### The biaxial strain in the (0001) plane that gives TaNbAg2O6 (R3) a chosen mean nearest-neighbour distance

At which biaxial strain in the (0001) plane does the mean nearest-neighbour distance of TaNbAg2O6 (R3) reach 2.0432 Å? A deviation of 0.0010 Å is allowed. The runs use PBEsol in VASP 6.6.1. The settings at which a calculation may be performed are restricted to 0, +1.2, +2.4 and +3.6 %.

The first result is 2.0348 Å. It comes from the run at +2.4 %. So far the result was too low. It is known that stretching a crystal usually moves its atoms apart. That pointed to +3.6 % as the next setting. The run gave 2.0434 Å. This is within the tolerance. The search ends here.